# Identifying, among crystals of space group P4/mmm that contain nickel, a crystal with a given density of states near the Fermi level

The question is which of 11 crystals of space group P4/mmm that contain nickel has a density of states near the Fermi level of 0.632 states/eV per atom, within 0.040 states/eV per atom. The density of states near the Fermi level is calculated with PBE in SIESTA, one candidate at a time. The underlying structures are those obtained from an earlier relaxation with PBEsol.

The candidates are listed below together with their known mean atomic masses.

```
candidate  mean atomic mass (u)
Mn2ZnNi                    58.5
Fe3Ni2                     57.0
Co4NiRu5                   80.0
CoNi6Pt                    75.8
Fe5Co4Ni                   57.4
Co2Ni5Pt                   75.8
Ga2NiPt                    98.3
MnFeNi6                    57.9
NiRuSi4                    45.4
TiNi2W                     87.3
CoNiSi4                    38.3
```

In earlier results for crystals of space group P4/mmm that contain nickel, the mean atomic mass and the density of states near the Fermi level mostly rise together, and this relation guided which candidate came next.

The initial candidate, TiNi2W, has a calculated density of states near the Fermi level of 0.904 states/eV per atom. The result lies above the target, and the search moves to a lower mean atomic mass. For CoNi6Pt (75.8 u) the calculation yields 1.403 states/eV per atom. With CoNi6Pt, the result moved away from the target despite the rule of thumb, a sign that the mean atomic mass does not account for everything. Since the value exceeds the target, the next candidate is NiRuSi4, whose mean atomic mass is lower at 45.4 u. Its result is 0.355 states/eV per atom. Drawing a straight line through the last two points suggests a mean atomic mass of roughly 53.4 u, and Fe3Ni2, at 57.0 u, is the closest candidate left. Its value is 0.640 states/eV per atom. This crystal is therefore the one that was sought, and the search ended there.